### Adjusting pressure to reach a target change in volume per atom for PdPtSiGe (Pm)

Goal: a change in volume per atom of -4.16 % for PdPtSiGe (Pm), within 0.20 %, by adjusting the pressure. All runs use PET-OMAD-S in UPET. The available settings are 2.5, 5, 7.5 and 10 GPa. I cannot run the calculation at any other value.

My first run is at 5 GPa and gives -2.91 %.

Since the result is too high and one point does not show the direction, I add a run at 2.5 GPa. It yields -1.52 %.

From the last two runs, a linear estimate gives roughly 7.2 GPa. I use 7.5 GPa, as close as the settings allow, and get -4.18 %.

This result is close enough to the target of -4.16 %, and I end the search after three runs.